We have 10 crystals that contain aluminium and want one with a band gap of 1.85 eV, give or take 0.20 eV. Each candidate gets its own HSE06@PBE calculation in GPAW. A prior relaxation with PBE fixes the crystal structures used here.

The search can draw on the mean atomic mass, known for all candidates and listed below.

| candidate | structure | mean atomic mass (u) |
|---|---|---|
| Al4GaIn2As6P | Cm | 63 |
| Al5GaAs5P | Pm | 51 |
| AlGaSbP | Cm | 62 |
| YAl3O6 | Cm | 27 |
| AlP | wurtzite | 29 |
| Al2InBP4 | Pm | 38 |
| K2ZrAlBO6 | R3m | 28 |
| Al2GaP3 | Imm2 | 36 |
| SrZrAl2O6 | P4/mmm | 33 |
| Li4Al3GaO8 | C2 | 19 |

Earlier results for crystals that contain aluminium show that those with a higher mean atomic mass mostly have a smaller band gap. This trend guides the choice of candidates.

For YAl3O6, the first candidate, the calculation returns 5.64 eV. Too high. We turn to AlGaSbP, whose mean atomic mass is higher at 62 u, and obtain 1.08 eV. The last two results, joined by a straight line, suggest a mean atomic mass of about 56 u. Among those left, Al5GaAs5P (51 u) fits best. Its result is 1.99 eV. The result meets the target of 1.85 eV, so this crystal is the answer.